# Searching single layers for a given band gap

We search 11 single layers for a band gap of 3.53 eV, within 0.07 eV, calculating one candidate after another with TPSS in VASP 6.6.1. We already have the mean nearest-neighbour distance for all candidates from earlier calculations. Here they are.

```
candidate   mean nearest-neighbour distance (Å)
BiSb3Te4S2                               2.9395
PbBi2Te4                                 3.1487
AlBN2                                    1.5386
GaInTe2                                  2.7083
WMoSeS3                                  2.4335
SnPbO2                                   2.2710
Ge2Bi2S5                                 2.7325
CdSn5O6                                  2.1805
Sb2S3                                    2.7207
Sb2Se3                                   2.8476
WSeS                                     2.4578
```

For single layers, earlier results point to a pattern: when the mean nearest-neighbour distance is larger, the band gap is mostly smaller. We choose candidates with that in mind. We start with CdSn5O6: 1.70 eV. Since that is too low, we choose AlBN2, with a smaller mean nearest-neighbour distance of 1.5386 Å, and obtain 3.58 eV. So this crystal is the one we were looking for.